## Tuning the pressure to reach a chosen lattice parameter b for PtSnS4 (P2/m)

Task: find the pressure that gave PtSnS4 (P2/m) a lattice parameter b of 3.6279 Å, to within 0.0008 Å. The calculations were done with PBE+D3(BJ) in the unnamed code. Only 0, 1, 2 and 4 GPa were open to calculation, so the answer had to be chosen from among these values.

Starting at 2 GPa, we found 3.6237 Å.

Given a value that was too low, and given that pressure usually shortens the lattice parameters, the search moved to 1 GPa. The calculation returned 3.6276 Å.

The result was close enough to 3.6279 Å, within the tolerance, and the search stopped here.